# The shear modulus of crystals of space group C2/m compared with a target value

Which of 14 crystals of space group C2/m has a shear modulus of 43 GPa, within 3 GPa? The shear modulus is calculated with PET-OMat-S in UPET 0.3.1, one candidate at a time. Values of the volume per atom for all candidates, known from earlier calculations, are given here.

| candidate | volume per atom (Å³) |
|---|---|
| CaZrMn4Si4 | 15.152 |
| FeNi4Pd2 | 12.118 |
| LiNiAgTe2 | 25.634 |
| AlCuAg | 15.075 |
| Mg | 22.729 |
| ScBiN2 | 14.342 |
| Ta2MnSnO8 | 15.098 |
| Sr4NbSbS8 | 26.633 |
| CsYZn8 | 24.783 |
| Ti3Mo4 | 15.929 |
| Mn3CrCo4Ge4 | 12.307 |
| CdPbS2 | 23.986 |
| Zr2HfCrN4 | 11.259 |
| Co3PdSi8 | 13.569 |

Earlier data on crystals of space group C2/m show a tendency that helps here. Those with a larger volume per atom mostly have a lower shear modulus, and the next candidate is chosen accordingly.

For CsYZn8, the first candidate, the calculated shear modulus is 12 GPa.

That is too low, so the next candidate has a smaller volume per atom: Ti3Mo4, with 15.929 Å³. It gives 41 GPa.

This crystal meets the target of 43 GPa, and the search stops after two runs.